The question is which of 11 crystals that contain cobalt has a density of 8.83 g/cm³, within 0.20 g/cm³. The density is calculated with PBE in VASP 6.6.1, one candidate at a time. The mean atomic mass of each candidate is already known and is listed in the following table.

| candidate | structure | mean atomic mass (u) |
|---|---|---|
| LuCo2SiGe | I4mm | 78.7 |
| Co3NiCu2 | Cm | 60.4 |
| MnCoB2 | Amm2 | 33.9 |
| Co4GeBi | P-6m2 | 86.2 |
| Al3Co | P4/mmm | 35.0 |
| LiCoO2 | R-3m | 24.5 |
| InCo2Cu | P3m1 | 74.1 |
| CdCoTe2 | P-4m2 | 106.6 |
| Fe2CoNi5Pt8 | I-42m | 126.5 |
| MnFe2Co2 | Fmmm | 56.9 |
| CoPd | WC type | 82.7 |

Earlier results for crystals that contain cobalt show that those with a higher mean atomic mass mostly have a higher density, and this trend guided the choice.

For CoPd, the first crystal calculated, the density is 10.28 g/cm³.

This is too high, so a crystal with a lower mean atomic mass is taken next: InCo2Cu, with a mean atomic mass of 74.1 u. It gives 8.59 g/cm³.

From the last two results, a linear estimate points to a mean atomic mass of about 75.3 u. Among the crystals not yet calculated, LuCo2SiGe lies nearest, at 78.7 u, and gives 8.83 g/cm³.

This crystal is therefore the one that was sought, and the search ended there.